This section records a search for the thickness of a film with (110) faces that brings the ionisation energy of BaS (rock salt) to 4.407 eV, with a tolerance of 0.010 eV. All runs use HSE06 in VASP 6.6.1. Before these calculations, the crystal structures were relaxed with PBEsol. Calculations are available only at the following settings: 6.7, 11.2, 15.7 and 20.2 Å.

Starting at 6.7 Å, the result is 3.999 eV. The first run was made at a setting at one end of the range, and its value was too low, so only settings on one side remain. The next run therefore uses 15.7 Å, which gives 4.384 eV. Continuing in the same direction, the next run is made at 20.2 Å, and gives 4.413 eV. This is within the tolerance, and the search ends after three runs.